This search varies the pressure for NbN (rock salt) until its density comes within 0.02 g/cm³ of 8.30 g/cm³. Each run uses rVV10 in the unnamed plane-wave code. Runs are possible only at 0, 4, 8 and 12 GPa.

We start at 0 GPa and get 8.00 g/cm³. Because pressure raises the density, a value that is too low calls for a step toward 8 GPa. That run yields 8.21 g/cm³.

By a straight line through the two latest runs, the target falls at about 11.4 GPa. The closest setting, 12 GPa, yields 8.31 g/cm³. This meets the target of 8.30 g/cm³ within the tolerance, and the search stops.

Here are the runs, listed in the order in which they were carried out.

| pressure (GPa) | density (g/cm³) |
|---|---|
| 0 | 8.00 |
| 8 | 8.21 |
| 12 | 8.31 |